### Finding the biaxial strain in the (001) plane that gives GeN2 (Pa-3) a chosen volume per atom

Using SevenNet 0.13.0 with SevenNet-l3i5+D3(BJ), we search for the biaxial strain in the (001) plane at which GeN2 (Pa-3) reaches a volume per atom of 8.973 Å³, within 0.010 Å³. Calculations are available only at the following settings: 0, +0.5, +1 and +1.5 %.

We start at 0 % and obtain 8.771 Å³. The value so far is too low. Since stretching a crystal usually gives it more volume, the next setting should lie on the side this indicates, so we try +0.5 %. It gives 8.839 Å³. A straight line through the last two runs reaches the target at about +1.49 %. The nearest available setting is +1.5 %, which gives 8.979 Å³. The result lies within the tolerance, so no further runs are needed.